Matching a desired minimum optical phonon frequency within a set of crystals of space group P3m1

We want to find, among 10 crystals of space group P3m1, one whose minimum optical phonon frequency is 18 cm⁻¹ to within 1 cm⁻¹. Each candidate is calculated in turn with GFN1-xTB in tblite 0.8.0.

The following table gives the bulk modulus of the candidates, as found in earlier calculations.

| candidate | bulk modulus (GPa) |
|---|---|
| Ga3As2P | 60.7 |
| AlGa2In3P6 | 69.8 |
| Al6AsP5 | 69.0 |
| Ga3AlAs4 | 54.5 |
| Si4SnC5 | 199.4 |
| ZrWSe3S | 50.8 |
| Al6SbP5 | 70.6 |
| Ga5InAs3P3 | 65.2 |
| In3TlAs4 | 49.1 |
| Al3BAs2P2 | 82.0 |

Earlier results for crystals of space group P3m1 show that those with a higher bulk modulus mostly have a higher minimum optical phonon frequency. This guides the choice of the next candidate.

Starting with Ga3AlAs4, we obtain 39 cm⁻¹. Being above the target, this points to a lower bulk modulus, so we try In3TlAs4 at 49.1 GPa. It yields 18 cm⁻¹. This crystal is the one we were looking for, found after two runs.